For NiPdAs (P-62m), which strain along [11-20] under uniaxial stress gives a volume per atom of 13.95 Å³, within 0.01 Å³? I find out by running PET-MAD-S 1.6 calculations in UPET. You can choose among 0, +1.2, +2.4 and +3.6 %, since these are the settings at which runs can be done.

At 0 %, the first result is 13.83 Å³.

The current result is too low. I use the fact that stretching a crystal usually gives it more volume to choose the side, and run +2.4 %. The result is 13.91 Å³.

A straight line through the last two runs reaches the target at about +3.6 %. The nearest setting available is +3.6 %, and it gives 13.95 Å³.

That is close enough to 13.95 Å³, and the search ends.